Here I determine, with PBEsol calculations in Quantum ESPRESSO 7.5, the biaxial strain in the (0001) plane at which Ti2AlN (P6_3/mmc) has a mean nearest-neighbour distance of 2.2362 Å within 0.0010 Å. I could only run the calculations at -3, -2, -1 and 0 %.

The run at −3 % comes first and gives 2.2291 Å. The value so far is too low. Since stretching a crystal usually moves its atoms apart, I moved to −1 %, which gave 2.2428 Å. A linear estimate gives about −2.0 %. The nearest setting to that is −2 %, where the result is 2.2359 Å. This is within the tolerance, so I stopped after three runs.